In this part I wanted to find out at which biaxial strain in its plane the band gap of Ga4TeSeS2 (single layer) reaches 1.360 eV, within 0.001 eV. To answer this I ran calculations with PBEsol in GPAW. Runs were possible only at 0, +1, +2 and +4 %, so I had to choose from these values.

My first run, at +1 %, gave 1.363 eV. The first result was too high. To see which direction would bring it down, I also calculated at +2 % and got 1.360 eV. Since this lies within the tolerance, I took it as the final result and stopped.